### A search over biaxial strain in the (0001) plane for a given elastic constant C13 in Zr2SN2 (P-3m1)

The question is at which biaxial strain in the (0001) plane the elastic constant C13 of Zr2SN2 (P-3m1) reaches 89.91 GPa, to within 1.00 GPa. We answer it by calculation with PBEsol in Quantum ESPRESSO. We should keep in mind that runs can only be made at the following settings: -1.5, 0, +1.5 and +3 %.

The first run, at 0 %, gives 102.30 GPa. We are too high, but one run does not show which direction lowers the value. A second run at -1.5 % gives 110.08 GPa. A straight line through the last two runs reaches the target at about +2.4 %. The nearest available setting is +3 %, and it gives 90.20 GPa. This result is within the tolerance, so the search is finished.